Among 14 films that contain cadmium, we seek one whose surface energy is 0.375 J/m², to within 0.010 J/m². Runs in MACE with MACE-MPA-0 give the surface energy candidate by candidate. Earlier calculations give the mean nearest-neighbour distance of each candidate:

```
candidate          crystal structure    film  mean nearest-neighbour distance (Å)
CdSb(010)                       Pbca   8.4 Å                                2.828
ZnCd2TeSe2(11-20)               P3m1   4.4 Å                                2.550
Cd2SiO4(010)                    Pbam  14.6 Å                                1.943
Cd3Te2Se(11-20)                 P3m1   9.2 Å                                2.735
CdZnS2(11-20)                    R3m   5.9 Å                                2.367
BeCd4Te3Se2(010)                  Cm   4.3 Å                                2.519
Zn2CdO3(110)                  I4/mmm   6.7 Å                                2.143
CdS(10-10)                  wurtzite  14.6 Å                                2.533
Cd2SeS(100)                   Pmn2_1   4.2 Å                                2.528
Na2CdSi(110)                   F-43m   4.9 Å                                2.745
MgZnCd2Te4(010)                   Cm  11.5 Å                                2.742
ZnCdSe2(11-20)                   R3m   8.4 Å                                2.499
CdSnTe3(11-20)                   R3m   6.6 Å                                2.828
CdSe(10-10)                 wurtzite  11.4 Å                                2.643
```

Earlier results for films that contain cadmium show a trend: as the mean nearest-neighbour distance grows, the surface energy mostly falls. This trend steers the choice of the next candidate.

The first calculation treats Zn2CdO3(110) and yields 0.418 J/m².

That is too high, so the next candidate has a larger mean nearest-neighbour distance: ZnCdSe2(11-20), at 2.499 Å. It gives 0.249 J/m².

That is too low, so the next candidate has a smaller mean nearest-neighbour distance: CdZnS2(11-20), at 2.367 Å. It gives 0.370 J/m².

This crystal meets the target of 0.375 J/m². The search ends after three runs.